Problem: at which share of N replaced by P does the lattice parameter a of AlN (wurtzite) reach 3.75 Å, within 0.04 Å? Calculations with PBE in ABINIT answer this. The calculations are restricted to the settings 0, 16.7, 66.7, 83.3 and 100 %.

The first run, at 100 %, gives 3.89 Å. The first run lies at a limit of the range, and its result is too high. Only one direction is left. The run at 83.3 % gives 3.75 Å. This meets the target 3.75 Å within the tolerance. The search ends, having taken two runs.